Using the unnamed code with PBEsol, we search for the biaxial strain in the (11-20) plane that brings the density of Ta2Nb3MoC6 (P3m1) to 10.744 g/cm³ within 0.020 g/cm³. The accessible settings are restricted to -3, -2, -1 and 0 %.

The run at 0 % returns 10.319 g/cm³.

The result so far is too low. Given that stretching a crystal usually lowers its density, -2 % is run next and yields 10.610 g/cm³.

The linear estimate is about -2.9 %. Its nearest available setting, -3 %, returns 10.746 g/cm³.

This meets the target of 10.744 g/cm³ within tolerance, ending the search after three runs.

Below, each run is listed in the order in which it was made.

<table>
<tr><th>strain (%)</th><th>density (g/cm³)</th></tr>
<tr><td>0</td><td>10.319</td></tr>
<tr><td>-2</td><td>10.610</td></tr>
<tr><td>-3</td><td>10.746</td></tr>
</table>